Crystals that contain boron: search by mean nearest-neighbour distance

This page follows a search among 10 crystals that contain boron for a mean nearest-neighbour distance of 2.1880 Å, within 0.0300 Å. Each candidate gets its own PET-MAD-S 1.6 calculation in UPET 0.3.1.

Below, each candidate comes with its known mean atomic mass.

| candidate | structure | mean atomic mass (u) |
|---|---|---|
| AlBSbAs | Pm | 58.6 |
| B4Sb2PN | R3m | 41.5 |
| AlCu2BS4 | I-4 | 36.6 |
| In5BN6 | P31m | 55.7 |
| YSc3BN5 | R3m | 30.5 |
| ZnPdIr2B2 | Cc | 96.3 |
| B13N2 | R-3m | 11.2 |
| AlB5N6 | P3m1 | 13.8 |
| In2W2BC | Amm2 | 103.4 |
| B2CS | R3m | 16.4 |

Earlier results for crystals that contain boron suggest a rule of thumb. If the mean atomic mass is higher, the mean nearest-neighbour distance is mostly larger as well, and this steers the search.

1. We begin with AlCu2BS4 and obtain a mean nearest-neighbour distance of 2.0741 Å.
2. Since the value is too low, we try In5BN6, which has a higher mean atomic mass (55.7 u). It gives 1.9083 Å.
3. Contrary to the rule of thumb, the value for In5BN6 lies further off, so the mean atomic mass is not the whole story. We need a higher result, so we take ZnPdIr2B2, with a higher mean atomic mass of 96.3 u. The calculation gives 2.1711 Å.

So this crystal is the one we look for, found after three runs.